Finding the thickness of a film with (001) faces that gives NaCl (rock salt) a chosen mean nearest-neighbour distance

For NaCl (rock salt), I searched for the thickness of a film with (001) faces that gives a mean nearest-neighbour distance of 2.8207 Å within 0.0009 Å, using calculations with PBE in GPAW. I could only run the calculations at 5.6, 8.4, 11.2 and 14 Å.

The first calculation was at 8.4 Å, and the result was 2.8138 Å.
The first result was too low. To see which direction would bring it up, I also calculated at 14 Å and got 2.8203 Å.
Because this result is within the tolerance of the target, I did not need any further runs.